This search runs through 13 films that contain indium, one PBEsol calculation in GPAW at a time, until a band gap of 0.666 eV, within 0.050 eV, turns up.

Each candidate's mean nearest-neighbour distance comes from earlier calculations and appears in the table below.

```
candidate        crystal structure                     film  mean nearest-neighbour distance (Å)
GaInS2(100)                 Pmn2_1                    7.6 Å                                 2.40
InP(110)               zinc blende                    8.4 Å                                 2.52
ZnInAgTe3(010)                  Cm                    4.5 Å                                 2.62
Ga5InAs6(010)                   Cm                   18.2 Å                                 2.47
InCuTe2(110)                 I-42d                    6.6 Å                                 2.57
SrIn3(0001)               P6_3/mmc                    5.0 Å                                 3.22
GaIn4Te5(100)                 C2/m                    6.2 Å                                 2.89
InAuSe2(11-20)                 R3m                    6.5 Å                                 2.52
InBi(100)                   P4/nmm                    4.9 Å                                 3.16
Al2InSbAs2(010)               Imm2                    4.2 Å                                 2.49
InSn2P3(100)                     –  12 Å, In at the surface                                 2.60
Sc3In(111)              Cu3Au type                    5.2 Å                                 3.08
In2Te5(100)                   I4/m                   12.0 Å                                 2.80
```

In earlier results for films that contain indium, candidates whose mean nearest-neighbour distance is larger mostly have a band gap that is smaller. This guides which one the search tries.

1. First up is GaInS2(100), yielding 1.038 eV.
2. Since the value lies above the target, we choose InSn2P3(100) for its larger mean nearest-neighbour distance, 2.60 Å. Its result is 0.000 eV.
3. A straight line through the last two results puts the target at a mean nearest-neighbour distance of about 2.47 Å. Of the remaining candidates, Ga5InAs6(010) comes nearest with 2.47 Å, and it gives 0.697 eV.

With that, the search finds its crystal and ends.